Among 12 crystals that contain ruthenium, one with a longitudinal speed of sound of 4.713 km/s, within 0.080 km/s, is sought. Calculations use PET-OMat-S in UPET, for one candidate at a time. For all candidates, the mean atomic mass is known in advance. It is given below.

<table>
<tr><th>candidate</th><th>structure</th><th>mean atomic mass (u)</th></tr>
<tr><td>Al5NiRu</td><td>R3m</td><td>42.10</td></tr>
<tr><td>NbRuN</td><td>P4/nmm</td><td>69.33</td></tr>
<tr><td>Co4NiRuGe4</td><td>P4/mmm</td><td>68.60</td></tr>
<tr><td>Co2Ni2RuSi10</td><td>R3m</td><td>41.14</td></tr>
<tr><td>Co2NiRuSi8</td><td>Cm</td><td>41.86</td></tr>
<tr><td>Co3RhRu</td><td>Cm</td><td>76.16</td></tr>
<tr><td>Co2Ni3Ru3</td><td>P-4m2</td><td>74.64</td></tr>
<tr><td>Ni2RuSi6</td><td>I4/mmm</td><td>43.00</td></tr>
<tr><td>TiNbRuN3</td><td>P3m1</td><td>47.31</td></tr>
<tr><td>TaRu</td><td>P4/mmm</td><td>141.01</td></tr>
<tr><td>Al2NiRu</td><td>Heusler</td><td>53.43</td></tr>
<tr><td>Ni3PtRu4</td><td>P4/mmm</td><td>96.93</td></tr>
</table>

Earlier results for crystals that contain ruthenium show that those with a higher mean atomic mass mostly have a lower longitudinal speed of sound. This guides the choice of candidate. Co2Ni2RuSi10 is calculated first. It gives 6.445 km/s. This is too high. So a crystal with a higher mean atomic mass is next: Co3RhRu, with a mean atomic mass of 76.16 u. It gives 4.921 km/s. Too high. The next candidate should have a higher mean atomic mass. Ni3PtRu4, at 96.93 u, gives 5.666 km/s. For Ni3PtRu4, the value moved away from the target, contrary to the rule of thumb. The mean atomic mass alone does not decide the result. We continue. Since the result is too high, TaRu comes next. Its mean atomic mass of 141.01 u is higher. The calculation gives 4.776 km/s. The crystal matches the target within the tolerance. The search ends.